The goal is a mean nearest-neighbour distance of 1.9254 Å, with a tolerance of 0.0500 Å. We go through 15 crystals that contain tin one at a time and calculate the mean nearest-neighbour distance with PBE in GPAW.

The table below lists the known mean atomic mass for every candidate.

| candidate | structure | mean atomic mass (u) |
|---|---|---|
| SiSn2Pb | R3m | 118 |
| SnC6 | P6/mmm | 27 |
| BaHf2SnO6 | Pmm2 | 71 |
| ZrHfSi4Sn2O16 | P-4m2 | 36 |
| Si3Ge2Sn | P3m1 | 58 |
| GeSnC2 | P2_1/m | 54 |
| HgSnPb4S6 | P-3m1 | 112 |
| Na2SnPbO4 | P-6m2 | 54 |
| SnSb | rock salt | 120 |
| SiGe2Sn | Imm2 | 73 |
| SiGeSn2O8 | Immm | 39 |
| Ag6SnSb | Pmm2 | 111 |
| GeSnBiSb3Te8 | Pm | 128 |
| HfGeSn2O8 | Cm | 51 |
| Si3Sn2C5 | Cm | 38 |

The choice follows a trend in earlier results for crystals that contain tin: where the mean atomic mass is higher, the mean nearest-neighbour distance is mostly larger as well.

1. The first candidate is Na2SnPbO4, with a mean nearest-neighbour distance of 2.1890 Å.
2. This is too high, so the next candidate has a lower mean atomic mass: ZrHfSi4Sn2O16, at 36 u. It gives 1.7316 Å.
3. The last two results suggest, by a linear estimate, a mean atomic mass of about 44 u, so the next candidate is SiGeSn2O8 (39 u). Its result is 1.8851 Å.

This crystal matches the target of 1.9254 Å, so no further candidate is needed.